Out of 12 crystals that contain zirconium, the goal is one with a formation energy of -1.22 eV/atom, within 0.10 eV/atom. Candidates are calculated one after another with PBEsol in VASP. Earlier calculations give the following volumes per atom for the candidates:

```
candidate      structure  volume per atom (Å³)
ZrV2MoSi4           Pmm2                14.492
Zr3HfS8             Cmmm                19.447
Zr4NbCrN6          P-3m1                10.970
ZrTiPb2O6         P4/mbm                12.960
Li2ZrO3             C2/c                 9.997
Zr2AuSbO6         P4/mmm                13.422
ZrTeO4              Cmmm                13.492
Zr2Ga             I4/mcm                19.729
Zr2HfTi3N6          C2/m                10.550
ZrHf3O8            P-43m                10.743
Ba2SrCaZr4O12     I4/mmm                14.329
Zr3Hf3C2N2           R32                14.262
```

For crystals that contain zirconium, previous results suggest that the volume per atom and the formation energy tend to rise together. So a candidate with a larger volume per atom is likely to have a higher formation energy as well. First up is ZrTiPb2O6, with a formation energy of -2.47 eV/atom. To bring the value up, the next candidate needs a larger volume per atom. That is ZrV2MoSi4, with 14.492 Å³, which gives -0.35 eV/atom. A straight line through the last two results puts the target at a volume per atom of about 13.863 Å³. Of the remaining candidates, ZrTeO4 comes nearest (13.492 Å³), and it gives -2.19 eV/atom. The linear estimate through the last two runs is a volume per atom near 14.019 Å³. The best match left is Zr3Hf3C2N2, with 14.262 Å³, giving -1.17 eV/atom. So this crystal is the one, found after four runs.